Finding the thickness of a film with (010) faces that gives HfTi3N2 (Amm2) a target work function

I wanted to find the thickness of a film with (010) faces at which HfTi3N2 (Amm2) has a work function of 3.642 eV, give or take 0.006 eV, and used PBEsol in Quantum ESPRESSO 7.5 to get there. For this I'm restricted to runs at 3.5, 7, 10.4 and 13.9 Å.

I started at 7 Å and got 3.656 eV. That is too high, and one run doesn't tell me which way to go, so I made a second run at 10.4 Å. It gives 3.653 eV. That step went the right way but not far enough, so I went further, to 13.9 Å. It gives 3.638 eV. That meets the target within the tolerance, after three runs.